The aim is to identify, among 13 sheets that contain germanium, one with an electron affinity of 3.25 eV (within 0.07 eV), calculating candidates one after another with rev-vdW-DF2 in VASP. For reference, the table below lists the mean nearest-neighbour distance of all candidates, taken from earlier calculations.

| candidate | form | mean nearest-neighbour distance (Å) |
|---|---|---|
| Ge3SnSe4 | 2 layers | 2.59 |
| GeSb2Te4 | 2 layers | 2.99 |
| Ge4Te2SeS | 2 layers | 2.58 |
| Ge2Sb2S5 | parallel, S over a deeper S | 2.69 |
| GeS | single layer | 2.42 |
| Ge3Sb2O9 | single layer | 1.79 |
| Ge4TeSe3 | single layer | 2.58 |
| Ge2Sb2Se5 | 2 layers | 2.81 |
| GeBi2Te4 | parallel, Te over Te | 3.03 |
| GeI2 | single layer | 3.02 |
| Ge2PBr | single layer | 2.50 |
| GeBiSbTe4 | 2 layers | 3.02 |
| GeC | turned 180°, C over Ge | 1.87 |

Since, for sheets that contain germanium, a larger mean nearest-neighbour distance has mostly been found together with a larger electron affinity, this trend served as a guide for the choice. For GeBi2Te4, the first candidate, the result is 4.39 eV. The value lies above the target. The search therefore moves to Ge2PBr, whose mean nearest-neighbour distance of 2.50 Å is smaller, and obtains 4.46 eV. The result for Ge2PBr moved away from the target, contrary to the rule of thumb, so the mean nearest-neighbour distance is evidently not all that counts. As the value is above the target, Ge3Sb2O9 is chosen next for its smaller mean nearest-neighbour distance of 1.79 Å, and it gives 2.54 eV. Below target. Next is GeS, chosen for its larger mean nearest-neighbour distance (2.42 Å), with the result 3.52 eV. As the value is above the target, GeC is chosen next for its smaller mean nearest-neighbour distance of 1.87 Å, and it gives 3.25 eV. This matches 3.25 eV within the tolerance, and the search ends with this crystal.